## Finding a suitable effective electron mass among crystals that contain gallium

We have 14 crystals that contain gallium and want one with an effective electron mass of 0.18 mₑ, within 0.02 mₑ. The effective electron mass is calculated for one candidate at a time, with r2SCAN using VASP 6.6.1.

The following table shows the band gap of the candidates, as found in earlier calculations.

| candidate | band gap (eV) |
|---|---|
| AlGaSe3 (C2/m) | 0.791 |
| Ga5InAs5P (Cm) | 0.867 |
| YScGaN3 (Imm2) | 1.357 |
| GaAl3N4 (P-4m2) | 3.817 |
| AlGa4InN6 (P3m1) | 1.236 |
| Al2GaIn2Sb5 (Cm) | 0.738 |
| Al2GaIn3N6 (P3m1) | 0.581 |
| AlGa2Cu3O6 (C2/m) | 1.627 |
| Ga3In2As5 (Cm) | 0.424 |
| Al5Ga2In3As10 (Pm) | 1.033 |
| LaGaO3 (R-3c) | 4.389 |
| AlGaInAs3 (Cc) | 1.116 |
| GaB2Sb2As (Imm2) | 0.575 |
| GaIn3N4 (R-3m) | 0.742 |

Among crystals that contain gallium, earlier results show a general pattern: where the band gap is larger, the effective electron mass is mostly larger as well. This helps guide the search.

We begin with Ga3In2As5. Its effective electron mass comes out as 0.03 mₑ. As the value falls short of the target, a crystal with a larger band gap is chosen next. This is YScGaN3, at 1.357 eV, and the result is 0.39 mₑ. A linear estimate from the two most recent results suggests a band gap of roughly 0.813 eV. The closest candidate left is AlGaSe3, at 0.791 eV, which yields 0.11 mₑ. Joining the last two results with a straight line points to a band gap near 0.932 eV. The closest remaining candidate is Ga5InAs5P, at 0.867 eV, which yields 0.05 mₑ. Contrary to the rule of thumb, Ga5InAs5P takes us further from the target. This shows that the band gap is not the only thing that matters, and we go on. As the value falls short of the target, a crystal with a larger band gap is chosen next. This is AlGa4InN6, at 1.236 eV, and the result is 0.19 mₑ. Since the result lies within the tolerance of the target, this is the crystal we were searching for.